## Finding the biaxial strain in the (001) plane that gives LuNi2B2C (I4/mmm) a target density

At which biaxial strain in the (001) plane does LuNi2B2C (I4/mmm) attain a density of 8.432 g/cm³, within 0.020 g/cm³? CHGNet 0.3.0 calculations in the chgnet package address this. Runs are available at -1.5, 0, +1.5 and +3 % and at no intermediate values.

At +1.5 %, the initial calculation yields 8.537 g/cm³.

At this stage the result is too high. It is known that stretching a crystal usually lowers its density. The search therefore moves to +3 %, which yields 8.434 g/cm³.

Agreement with the target of 8.432 g/cm³ is within the tolerance, which concludes the search after two runs.